**Locating a specified band gap among crystals of space group R3m**

Which of 12 crystals of space group R3m has a band gap of 1.258 eV within 0.060 eV? Candidates are calculated one at a time with TPSS in VASP.

For each candidate, volume per atom is already available from earlier calculations:

| candidate | volume per atom (Å³) |
|---|---|
| Cd2TeS | 30.9 |
| InAlN2 | 13.1 |
| GaInP2 | 23.4 |
| ZrHf2AsC | 17.7 |
| IrHS2 | 17.1 |
| MgHgTeSe | 31.7 |
| InBSb2 | 26.4 |
| GaInAs2 | 26.3 |
| GaInSb2 | 32.6 |
| AlBP2 | 16.1 |
| SiC | 10.4 |
| TiSiC2 | 11.8 |

Guide for crystals of space group R3m: a larger volume per atom mostly means a smaller band gap, according to earlier results. The first candidate is SiC, with a band gap of 1.925 eV. To bring the value down, a crystal with a larger volume per atom is taken: ZrHf2AsC, at 17.7 Å³. Its result is 0.000 eV. Joining the last two results by a straight line gives a volume per atom of roughly 12.9 Å³ for the target. The closest candidate left is InAlN2, with 13.1 Å³. It gives 0.672 eV. The result is below the target, so the next candidate has a smaller volume per atom: TiSiC2, at 11.8 Å³. It gives 1.268 eV. This is the crystal sought, and the search ends.